A screen of films with (10-10) faces for a chosen net spin moment per atom

We search 14 films with (10-10) faces for one with a net spin moment per atom of 1.17 μB, within 0.07 μB, computing candidates one by one with PBEsol in VASP. Below, each candidate is listed with its mean nearest-neighbour distance from earlier calculations.

| candidate | crystal structure | film | mean nearest-neighbour distance (Å) |
|---|---|---|---|
| FeCo(10-10) | R-3m | 5.7 Å | 2.3788 |
| MnCrTe2(10-10) | P-3m1 | 10.6 Å | 2.7468 |
| NiPd(10-10) | R-3m | 5.4 Å | 2.4776 |
| Nb3MoN4(10-10) | – | 10 Å, Mo at the surface | 2.1446 |
| MnBi(10-10) | NiAs type | 3.7 Å | 2.7529 |
| CoPt(10-10) | R-3m | 6.2 Å | 2.4704 |
| FeGe(10-10) | – | 7 Å, Ge at the surface | 2.3858 |
| MnPdGe(10-10) | P-62m | 10.2 Å | 2.5342 |
| CoNi(10-10) | R-3m | 4.2 Å | 2.3444 |
| Mn3FeTe4(10-10) | P-3m1 | 3.5 Å | 2.6374 |
| Fe5Ge3Sn2(10-10) | – | 7 Å, Sn at the surface | 2.4265 |
| Nb4V2C3(10-10) | – | 8 Å, V at the surface | 2.0951 |
| Ta3Mo2N5(10-10) | – | 8 Å, Mo at the surface | 2.0549 |
| CoCu(10-10) | P-3m1 | 4.3 Å | 2.4150 |

Among films with (10-10) faces, a larger mean nearest-neighbour distance has mostly gone with a larger net spin moment per atom in earlier results, and the search uses this as a guide.

Starting from MnBi(10-10), the calculated net spin moment per atom is 1.78 μB. The value lies above the target. Next is NiPd(10-10), whose mean nearest-neighbour distance of 2.4776 Å is smaller, and it gives 0.57 μB. A straight line through the last two results puts the target at a mean nearest-neighbour distance of about 2.6141 Å. Of the candidates left, Mn3FeTe4(10-10) comes nearest with 2.6374 Å, and it gives 1.73 μB. A linear estimate based on the last two results gives a mean nearest-neighbour distance of about 2.5603 Å. Of the remaining crystals, MnPdGe(10-10) is closest at 2.5342 Å, and its result is 1.18 μB. Here the search ends, since this is the crystal that was looked for.